For CaF2 (fluorite), we search for the pressure that gives a volume per atom of 12.9 Å³ within 0.1 Å³, using LAK in VASP. Runs exist only at the following settings: 0, 4, 8 and 16 GPa.

We start at 0 GPa and obtain 13.4 Å³. The current value is too high, and pressure lowers the volume per atom. The search therefore continues with 8 GPa, where it finds 12.6 Å³. A straight line through the last two runs reaches the target at about 5.0 GPa. The nearest available setting is 4 GPa, which gives 12.9 Å³. The result is close enough to the target, and no further run is needed.